Target: an effective hole mass of 0.311 mₑ, within 0.070 mₑ. Candidates: 14 crystals that contain zirconium. Method: LAK in VASP, one candidate at a time. Before these calculations, all structures had been relaxed with r2SCAN. Earlier calculations provide the band gap for all candidates, as listed here.

```
candidate,band gap (eV)
ZrHfSe4 (Pc),1.2
ZrTiO4 (R-3m),2.3
Zr3SiO8 (Pmmm),2.1
ZrHf2TiO8 (Cmmm),3.1
KLaZr2O6 (I-42m),4.4
ZrGe3O8 (Immm),2.6
Zr2GeO6 (P-3m1),2.9
Zr3HfS8 (Amm2),1.4
Zr3HfSe8 (P1),1.1
ZrHfTi2O8 (C2/m),2.6
Zr3TiCo4Sb4 (P-43m),1.2
ZrSi2Ge4SnO16 (Cm),3.2
PbZrO3 (Amm2),3.3
NaLaZr2O6 (Pmma),4.4
```

For crystals that contain zirconium, earlier results link the two properties. Those with a larger band gap mostly have a larger effective hole mass. The next candidate is chosen on this basis.

Candidate 1 is ZrGe3O8, with a result of 1.602 mₑ.

The result is above the target. Next is Zr3HfSe8, whose band gap is smaller, at 1.1 eV. It gives 0.337 mₑ.

The search is complete. This is the crystal it was looking for.